Here the question is which of 12 films with (010) faces that contain copper reaches a surface energy of 1.21 J/m², within 0.03 J/m². We answer it by calculating one candidate after another with EAM in LAMMPS. Previous calculations fix the mean nearest-neighbour distance of every candidate. The table below gathers these results.

| candidate | crystal structure | film | mean nearest-neighbour distance (Å) |
|---|---|---|---|
| Al2CuAg2(010) | Immm | 7.8 Å | 2.76 |
| Al3Cu(010) | C2/m | 8.3 Å | 2.61 |
| NiCu2(010) | Immm | 7.0 Å | 2.50 |
| Cu3AgPt2(010) | Amm2 | 7.4 Å | 2.59 |
| CoCuAg2(010) | C2/m | 5.4 Å | 2.56 |
| CoCuAg(010) | P2_1/m | 4.0 Å | 2.51 |
| CoCu3Ag(010) | Imm2 | 7.3 Å | 2.54 |
| AlCu3(010) | P2_1/m | 8.1 Å | 2.52 |
| TiAl4Cu(010) | Amm2 | 5.9 Å | 2.74 |
| Al7Cu(010) | Cmmm | 17.3 Å | 2.65 |
| NiCu5(010) | Cmmm | 21.2 Å | 2.53 |
| Al4Cu(010) | Immm | 7.7 Å | 2.60 |

Earlier results indicate that, within films with (010) faces that contain copper, the surface energy is mostly lower where the mean nearest-neighbour distance is larger. This trend guides the selection.

We begin with CoCuAg2(010) and obtain 1.30 J/m².

To bring the result down, the next candidate is Cu3AgPt2(010), whose mean nearest-neighbour distance of 2.59 Å is larger. It gives 1.87 J/m².

For Cu3AgPt2(010), the value moves the wrong way despite its mean nearest-neighbour distance, which shows the limits of the rule of thumb. The search continues. Since the value is too high, the search moves to TiAl4Cu(010), whose mean nearest-neighbour distance is larger at 2.74 Å. Its result is 1.12 J/m².

To raise the result, the next candidate is Al7Cu(010), whose mean nearest-neighbour distance of 2.65 Å is smaller. It gives 1.06 J/m².

The result for Al7Cu(010) moves away from the target, against the rule of thumb, so the mean nearest-neighbour distance is not all that matters. The search goes on. Since the value is too low, the search moves to Al3Cu(010), whose mean nearest-neighbour distance is smaller at 2.61 Å. Its result is 1.23 J/m².

The search therefore ends with this crystal, after five runs.